## Target volume per atom of Cs2SnPbBr6 (Fm-3m) and the corresponding strain along [001] under uniaxial stress

Calculations with r2SCAN in VASP were used to find the strain along [001] under uniaxial stress at which Cs2SnPbBr6 (Fm-3m) attains a volume per atom of 41.16 Å³, within 0.04 Å³. Results can be obtained at -0.8, 0, +0.8 and +1.6 %, and at no other settings.

The first run, at 0 %, gave 40.70 Å³. Because stretching a crystal usually gives it more volume, a value that is too low indicates on which side the next setting should lie. Accordingly, +1.6 % was tried, with a result of 41.18 Å³. This result is within the tolerance, so the search was concluded. Interpolation between the runs places exactly 41.16 Å³ at about +1.533 %.